## Finding the pressure that gives TiSi2 (Fddd) a target mean nearest-neighbour distance

You vary the pressure for TiSi2 (Fddd) until its mean nearest-neighbour distance comes to 2.474 Å within 0.002 Å. The calculations run in Quantum ESPRESSO with LDA. You can run the calculation only at 0, 4, 8 and 12 GPa.

A first calculation at 0 GPa gives 2.506 Å.
The current value is too high. From physics we know that pressure usually brings the atoms closer together, so 4 GPa is the sensible next choice. It yields 2.489 Å.
A straight line through the last two runs reaches the target at about 7.5 GPa. The nearest available setting is 8 GPa, which gives 2.473 Å.
That meets the target within the tolerance. The search ends here, after three runs.